The task is to find, among 10 crystals of space group Pm-3m, one with a transverse speed of sound of 1.8 km/s ± 0.1 km/s. Candidates are calculated one by one with PBEsol in VASP 6.6.1.

Known beforehand is the mean atomic mass of every candidate:

```
candidate  mean atomic mass (u)
Ta3InC                   133.94
SrCa3F8                   29.99
CsRb3I4                  112.11
CsRb3F4                   58.16
CsK3I4                    94.73
CsNa3I4                   88.69
Mg3PCl3                   30.03
BaSr3O4                   58.02
Li4HCl3                   16.89
ScZr3N4                   46.83
```

Among crystals of space group Pm-3m, those with a higher mean atomic mass mostly have a lower transverse speed of sound. Earlier results show this. The search uses it.

First comes BaSr3O4, with a transverse speed of sound of 3.1 km/s. The result is above the target, so a crystal with a higher mean atomic mass comes next. This is CsNa3I4, with 88.69 u. Its result is 1.3 km/s. That is too low. The next candidate has a lower mean atomic mass. It is CsRb3F4, at 58.16 u, and it gives 1.8 km/s. This crystal meets the target of 1.8 km/s. The search stops here.